## The shear modulus of crystals that contain indium and the search for a target value

I wanted to find out which of 9 crystals that contain indium had a shear modulus of 49.81 GPa, within 1.00 GPa. The candidates were calculated one at a time with PET-OMAD-S in UPET. The table below lists the volume per atom of each candidate, taken from earlier calculations.

<table>
<tr><th>candidate</th><th>structure</th><th>volume per atom (Å³)</th></tr>
<tr><td>GaIn5Bi6</td><td>P-4m2</td><td>28.4</td></tr>
<tr><td>ScInN2</td><td>P-4m2</td><td>14.8</td></tr>
<tr><td>Al5In3Sb2As2P4</td><td>Cm</td><td>24.9</td></tr>
<tr><td>AlGaIn2AsP3</td><td>Cm</td><td>23.3</td></tr>
<tr><td>In3Au2Sn</td><td>R-3m</td><td>23.6</td></tr>
<tr><td>ZnInPTe</td><td>R3m</td><td>26.7</td></tr>
<tr><td>ScInCu2W4O16</td><td>C2</td><td>11.4</td></tr>
<tr><td>In6SbAs3P2</td><td>Cm</td><td>28.2</td></tr>
<tr><td>Na8Mg3InPb4</td><td>P-6m2</td><td>28.8</td></tr>
</table>

For crystals that contain indium, earlier results had shown that a larger volume per atom mostly went with a lower shear modulus. The next candidate was chosen with this in mind.

The first calculation was for Al5In3Sb2As2P4, and the result was 30.35 GPa.

Because the result was too low, the search turned to a smaller volume per atom. ScInN2, with a volume per atom of 14.8 Å³, gave 43.14 GPa.

The value was too low. The next candidate therefore had a smaller volume per atom: ScInCu2W4O16, with 11.4 Å³, which gave 49.62 GPa.

This crystal was therefore the one sought, found after three runs.